**Finding the biaxial strain in the (001) plane at which NaNiO2 (P2_1/c) reached a chosen density**

The aim of this part was to find the biaxial strain in the (001) plane at which the density of NaNiO2 (P2_1/c) reached 4.703 g/cm³, within 0.009 g/cm³. To answer this, calculations were run with PBEsol in VASP. Runs were possible only at the settings 0, +1, +2 and +3 %, so the calculations were limited to these values.

At 0 %, the first calculation gave 4.824 g/cm³. At this point the value was too high. From physics, stretching a crystal usually lowers its density. Following this, +1 % was run next and gave 4.765 g/cm³. The last two runs, joined by a straight line, pointed to about +2.1 %. Since the nearest available setting was +2 %, the run was made there. It gave 4.708 g/cm³. Since this lay within the tolerance, no further runs were needed, and three runs had been made in total.